A numerical search through crystals that contain germanium for a wanted minimum direct gap

The question is which of 8 crystals that contain germanium has a minimum direct gap of 2.761 eV, within 0.090 eV. I calculate the minimum direct gap for one candidate at a time with vdW-DF3-opt2 in Quantum ESPRESSO 7.5. For each candidate the volume per atom is available from earlier calculations and is listed here.

\begin{tabular}{lr}
\hline
candidate & volume per atom (Å³) \\
\hline
Ge2As2O (Cmc2\_1) & 21.04 \\
GeBi2Se4 (R3m) & 27.80 \\
Si5GeN8 (I-4) & 9.99 \\
Ge3Te2Se (P3m1) & 25.78 \\
Ge2N2O (Cmc2\_1) & 13.83 \\
AlGeTe3 (P-31m) & 29.80 \\
BeAg2GeS4 (I-42m) & 19.53 \\
TiGeN2O (Cc) & 15.43 \\
\hline
\end{tabular}

I guide the choice by a trend seen in earlier results for crystals that contain germanium: those with a larger volume per atom mostly have a smaller minimum direct gap.

1. For the first candidate, GeBi2Se4, the result is 0.407 eV.
2. With the result below the target, I go to a smaller volume per atom and calculate TiGeN2O (15.43 Å³). It gives 2.750 eV.

That matches the target of 2.761 eV within the tolerance, and I stop after two runs.